Tuning the minimum direct gap of La5YO9 (P3m1) by biaxial strain in the (0001) plane

Using SIESTA 5.4.2 with PW91, I looked for the biaxial strain in the (0001) plane at which the minimum direct gap of La5YO9 (P3m1) came to 3.85 eV, allowing a deviation of 0.01 eV. Before these runs, the structures had already been relaxed with PBE. The calculations could only be run at -2.4, -1.2, 0, +1.2 and +2.4 %.

The first run, at 0 %, gave 3.87 eV.

This was too high. With only one result I could not tell which way to move, so the second run was at +1.2 %, giving 3.85 eV.

With that run inside the tolerance, the search was complete after two runs.